**Crystals that contain tin selected by their effective electron mass**

One by one, 10 crystals that contain tin are calculated with PBEsol in VASP, with the goal of finding an effective electron mass of 0.381 mₑ within 0.010 mₑ.

Each candidate's band gap is known from earlier calculations. These values are shown below.

| candidate | structure | band gap (eV) |
|---|---|---|
| NaLiLa2Sn4O12 | Pm | 2.27 |
| La2ZnSnO6 | R-3 | 3.02 |
| Sc2ZnSnN4 | Pm | 0.80 |
| SiGeSnN4 | I2_12_12_1 | 1.63 |
| KLaZrSnO6 | I-4 | 3.79 |
| CsKSnCl6 | F-43m | 2.49 |
| Sn2IF3 | Cmcm | 2.15 |
| Ge2SnN4 | P2_1/m | 1.14 |
| Zr2HfSnSe2O6 | Fmm2 | 1.27 |
| ZrSi4Ge2SnO16 | Cm | 2.56 |

Within crystals that contain tin, earlier results link a larger band gap to a larger effective electron mass in most cases, which offers a guide for the search.

1. A first calculation on ZrSi4Ge2SnO16 yields 0.432 mₑ.
2. Since the value is too high, we move to a crystal with a smaller band gap, namely NaLiLa2Sn4O12 at 2.27 eV. Its result is 0.443 mₑ.
3. The value for NaLiLa2Sn4O12 went away from the target rather than toward it. Clearly the band gap is not the whole story, and the search continues. As the value is too high, the next candidate should have a smaller band gap. For Sn2IF3, with 2.15 eV, the calculation gives 0.377 mₑ.

The search thus ends with this crystal, which matches the target of 0.381 mₑ within the tolerance. In total it took three runs.